Tuning the density of Co5Ni (P2/m) through the biaxial strain in the (001) plane

To see where the density of Co5Ni (P2/m) comes to 9.131 g/cm³ within 0.020 g/cm³, I varied the biaxial strain in the (001) plane and calculated each case with CHGNet 0.3.0 in the chgnet package. Of all the settings, only -1.5, -0.75, 0, +0.75 and +1.5 % are open to me for runs.

The first calculation was at 0 %. It came out at 9.047 g/cm³.

The last result was too low, and since stretching a crystal usually lowers its density, -0.75 % was the sensible next setting. That run gave 9.138 g/cm³.

This meets the target of 9.131 g/cm³ within the tolerance, and I ended the search after two runs.